This study searches for the strain along [110] under uniaxial stress that brings the density of FeCu2WSb2 (P4mm) to 10.40 g/cm³, to within 0.01 g/cm³, using PBEsol calculations in VASP. Runs can be performed at 0, +1.5, +3 and +4.5 %, and at no settings in between.

A first calculation at +3 % returns 10.48 g/cm³.

At this point the result is too high. It is known that stretching a crystal usually lowers its density. This points the search toward +4.5 %, where the value is 10.40 g/cm³.

This is within the tolerance of the target, so the search ends here.